### The thickness of a film with (110) faces at which MnGa (P4/mmm) attains a chosen mean nearest-neighbour distance

We next determine the thickness of a film with (110) faces that gives MnGa (P4/mmm) a mean nearest-neighbour distance of 2.627 Å, within 0.001 Å, through a series of CHGNet 0.3.0 calculations in the chgnet package. Runs are available at 3.8, 5.8, 7.7 and 9.6 Å and at no other settings.

Our first calculation was done at 7.7 Å. It yields 2.631 Å. The value lies above the target. With only one point we cannot tell the direction, so we tried 3.8 Å next and obtained 2.636 Å.

We had moved the wrong way, so the next run was placed at 9.6 Å, on the other side. The result is 2.627 Å. That result lies within the tolerance, and no further runs were needed. The search took three runs in total.

The following table brings together each of these runs in the order they were made.

\begin{tabular}{lr}
\hline
thickness (Å) & mean nearest-neighbour distance (Å) \\
\hline
7.7 & 2.631 \\
3.8 & 2.636 \\
9.6 & 2.627 \\
\hline
\end{tabular}